Among 12 crystals that contain calcium, one with a band gap of 7.3 eV, within 0.2 eV, is sought. The band gap is calculated for one candidate after another with GLLB-SC in GPAW 26.7.0. All calculations were performed on structures relaxed with HSE06.

The mean atomic mass of each candidate is already known and is listed below.

```json
[
  {"candidate": "CaC2", "structure": "P4_2/mnm", "mean atomic mass (u)": 21},
  {"candidate": "CaSnO3", "structure": "cubic perovskite", "mean atomic mass (u)": 41},
  {"candidate": "SrCa2AsN", "structure": "P4/mmm", "mean atomic mass (u)": 51},
  {"candidate": "Ca3Mg5C16", "structure": "Fmmm", "mean atomic mass (u)": 18},
  {"candidate": "CaTiO3", "structure": "I4/mcm", "mean atomic mass (u)": 27},
  {"candidate": "SrCa2PN", "structure": "P4/mmm", "mean atomic mass (u)": 43},
  {"candidate": "CaSi2O5", "structure": "C2/c", "mean atomic mass (u)": 22},
  {"candidate": "CaSiO3", "structure": "cubic perovskite", "mean atomic mass (u)": 23},
  {"candidate": "Ca5Mg3C16", "structure": "Fmmm", "mean atomic mass (u)": 19},
  {"candidate": "Ca2SiSnP4", "structure": "I-4", "mean atomic mass (u)": 44},
  {"candidate": "CaSn2O5", "structure": "C2/c", "mean atomic mass (u)": 45},
  {"candidate": "CaSe", "structure": "CsCl type", "mean atomic mass (u)": 60}
]
```

Earlier results for crystals that contain calcium show that a higher mean atomic mass mostly goes with a smaller band gap. This is used to guide the choice. CaSi2O5 is calculated first and yields 8.6 eV. The result exceeds the target, and a candidate with a higher mean atomic mass is therefore chosen, namely CaTiO3 (27 u). It yields 4.4 eV. A straight line through the last two results places the target at a mean atomic mass of about 24 u. Of the remaining candidates, CaSiO3 comes nearest (23 u) and gives 7.3 eV. The target value of 7.3 eV is reached with this crystal, after three runs in total.